**A target volume per atom among crystals that contain scandium**

Suppose we want a crystal with a volume per atom of 18.04 Å³, give or take 0.50 Å³, among 14 crystals that contain scandium. We calculate the volume per atom of the candidates one by one with r2SCAN, using the unnamed plane-wave code.

We do not need to calculate the mean atomic mass, because it is already known for all candidates, and the table lists it.

\begin{tabular}{lr}
\hline
candidate & mean atomic mass (u) \\
\hline
KScHf2O6 (P4/mmm) & 54 \\
ScGa4In3O12 (C2/m) & 43 \\
Sr2ScNbO6 (Fm-3m) & 41 \\
Sc3GaO (Pm-3m) & 44 \\
Sc2TaBiO8 (I-4) & 51 \\
Cs2ScInBr6 (Fm-3m) & 91 \\
ScCr2 (P6\_3/mmc) & 50 \\
Y4ScAs5 (I4/m) & 78 \\
ScGaAu (P6\_3mc) & 104 \\
YScSi2O7 (C2) & 27 \\
Sc2BC2 (I4/mmm) & 25 \\
Sc2Se3 (Pnma) & 65 \\
ScAlIn4As2N4 (P3m1) & 61 \\
Sc4SeS2O3 (C2) & 37 \\
\hline
\end{tabular}

For crystals that contain scandium, earlier results show that the mean atomic mass and the volume per atom mostly rise together, so that a higher mean atomic mass goes with a larger volume per atom. We used this trend to pick the next candidate.

1. We start with Y4ScAs5. Its volume per atom is 23.90 Å³.
2. Since we are above the target, we look for a lower mean atomic mass. For ScAlIn4As2N4 it is 61 u, and the result is 18.08 Å³.

That matches the target of 18.04 Å³, and so this crystal is the one sought. The search took two runs in total.